Selecting by net spin moment per atom among films with (001) faces

The task is to identify, from 9 films with (001) faces, a crystal whose net spin moment per atom equals 1.02 μB within 0.04 μB. I proceed candidate by candidate, calculating the net spin moment per atom with LDA in SIESTA. I did not relax the structures with the method used for the properties but beforehand, with PBEsol. Earlier calculations provide the density of states near the Fermi level of every candidate, and I collect them here.

```
candidate      crystal structure                     film  DOS within 0.2 eV of the Fermi level (states/eV per atom)
Cr3Se4(001)                 C2/m                   11.2 Å                                                       0.49
Co2PtIr(001)                   –   9 Å, Ir at the surface                                                       1.56
MnCoMoB4(001)                  –  12 Å, Mn at the surface                                                       0.46
Co2NiPt(001)                   –   9 Å, Ni at the surface                                                       1.41
Co2Ni3(001)                 Immm                   18.4 Å                                                       1.28
CoRh(001)                   P2/m                   12.6 Å                                                       1.66
Sr2VO4(001)                    –  13 Å, Sr at the surface                                                       0.36
FeCoMoB4(001)                  –  12 Å, Fe at the surface                                                       0.40
BaSrVO4(001)                   –  13 Å, Ba at the surface                                                       0.32
```

To choose among the candidates, I rely on a trend seen in earlier results for films with (001) faces: where the density of states near the Fermi level is higher, the net spin moment per atom is mostly larger as well.

The first candidate is Sr2VO4(001), with a net spin moment per atom of 0.11 μB.

Since the value falls short of the target, the next candidate should have a higher density of states near the Fermi level. I chose Co2NiPt(001) (1.41 states/eV per atom) and obtained 1.14 μB.

From the last two results, a linear estimate gives a density of states near the Fermi level of about 1.29 states/eV per atom for the target. The candidate left with the closest density of states near the Fermi level is Co2Ni3(001) (1.28 states/eV per atom), and it gives 1.03 μB.

The search is over: this is the crystal that meets the target of 1.02 μB.